It is asked which of 13 crystals that contain zinc has a mean nearest-neighbour distance of 2.483 Å, within 0.020 Å. The mean nearest-neighbour distance is calculated with PBE in VASP for one candidate at a time.

The table below lists the known mean atomic mass of each candidate.

| candidate | structure | mean atomic mass (u) |
|---|---|---|
| Zr4ZnAlC2 | P-6m2 | 60 |
| ZnCd5Se5S | Cm | 88 |
| Zn5Te2S3 | I-4m2 | 68 |
| Ca3ZnO4 | Imm2 | 31 |
| GdZnPb | P6_3/mmc | 143 |
| Zn2Cd2TeSe3 | Fmm2 | 90 |
| Mg2Zn5CdSe8 | R3m | 70 |
| Mg2Zn4SeS5 | P3m1 | 46 |
| ZnNi3C | Pm-3m | 51 |
| ZnWO4 | P2/c | 52 |
| ZnCd2HgSe2S2 | R3m | 89 |
| Zn3Al2GaTl3O12 | Cm | 54 |
| Mn2ZnCdO4 | P4/mmm | 44 |

The choice is guided by a trend seen in earlier results for crystals that contain zinc: among them, a higher mean atomic mass mostly goes with a larger mean nearest-neighbour distance.

1. For the first candidate, Mg2Zn4SeS5, the calculation gives 2.394 Å.
2. This result is too low, so a crystal with a higher mean atomic mass is taken next: Zn3Al2GaTl3O12, with a mean atomic mass of 54 u. It gives 1.989 Å.
3. For Zn3Al2GaTl3O12, the result departs from the target instead of approaching it. The mean atomic mass therefore cannot be the sole guide, and the search goes on. To raise the result, a crystal with a higher mean atomic mass is required, and Zn2Cd2TeSe3, with 90 u, is selected. It gives 2.572 Å.
4. From a straight line through the two most recent results, a mean atomic mass of about 85 u is expected to meet the target. The next candidate is ZnCd5Se5S, whose mean atomic mass of 88 u comes closest, and the result is 2.579 Å.
5. The result for ZnCd5Se5S moved away from the target, contrary to the rule of thumb, so the mean atomic mass evidently does not account for everything. The search is continued. A crystal with a lower mean atomic mass is needed because the last value is too high. The choice falls on Mg2Zn5CdSe8 (mean atomic mass 70 u), which gives 2.511 Å.
6. A straight line through the last two results places the target at a mean atomic mass of about 63 u. Of the candidates left, Zr4ZnAlC2 comes nearest, with 60 u, and it gives 2.484 Å.

This crystal meets the target of 2.483 Å within the tolerance and is thus the one that was sought. The search required six runs.